# Locating the biaxial strain in its plane at which WMoTe4 (single layer) attains a given mean nearest-neighbour distance

At which biaxial strain in its plane does the mean nearest-neighbour distance of WMoTe4 (single layer) come to 2.7744 Å, within 0.0007 Å? This was determined from PBE calculations performed in CP2K. Runs are available at -1, 0, +1 and +2 % and at no other settings.

The search started at +1 %, where the value obtained was 2.7700 Å. The next setting, +2 %, was selected on physical grounds: the value so far was too low, and stretching a crystal usually moves its atoms apart. This run gave 2.7746 Å.

The result is within the tolerance, and no further runs were needed. In total the search took two runs. Interpolating between the runs, exactly 2.7744 Å would be reached at about +1.96 %.